### Tuning the density of NaNb4O5F (P4/mmm) by adjusting the biaxial strain in the (001) plane

Calculations with r2SCAN, run in VASP, are used to find the biaxial strain in the (001) plane that brings the density of NaNb4O5F (P4/mmm) to 5.678 g/cm³, allowing 0.020 g/cm³ either way. The calculations can only be run at a fixed set of settings, however: -2, -1, 0, +1 and +2 %.

Starting at 0 %, we obtain 5.767 g/cm³. At this point the value is too high. It is well established that stretching a crystal usually lowers its density, so +1 % is the sensible next step. It gives 5.685 g/cm³. That is within the tolerance, so the search stops here.